## Screening crystals that contain carbon for a given formation energy

This section looks for a formation energy of 0.7462 eV/atom, within 0.0600 eV/atom, among 13 crystals that contain carbon. We compute the formation energy of each candidate separately, with PBEsol in SIESTA 5.4.2.

The following table lists the volume per atom of the candidates. All values come from earlier calculations.

```
candidate         volume per atom (Å³)
Hf3TiCN3 (I4mm)                   11.2
Si3C (R3m)                        14.4
Zr6B5C (C2/m)                     14.1
CdHg2C3N6 (C2/m)                  13.7
ZrTiC2 (Pmmn)                     11.3
Ta3VWC5 (Imm2)                    10.5
Ta2NbC3 (C2/m)                    11.0
TiTaC (P3m1)                      13.2
HfVSiC (R3m)                      13.3
GeSnPbC (P3m1)                    22.7
SiSn2C (P-4m2)                    21.6
GeSnPbC (Pmm2)                    23.8
TiTaC (P-3m1)                     13.2
```

Among crystals that contain carbon, earlier results link a larger volume per atom to a higher formation energy in most cases. This guides the search. First comes ZrTiC2. Its result is −0.7944 eV/atom. Since the result is too low, SiSn2C comes next. Its volume per atom of 21.6 Å³ is larger. The calculation gives 0.6819 eV/atom. A straight line through the last two results puts the target at a volume per atom of about 22.0 Å³. Of the crystals left, GeSnPbC (P3m1) comes nearest, with 22.7 Å³. It gives 0.7717 eV/atom. This meets the target of 0.7462 eV/atom, so the search ends here.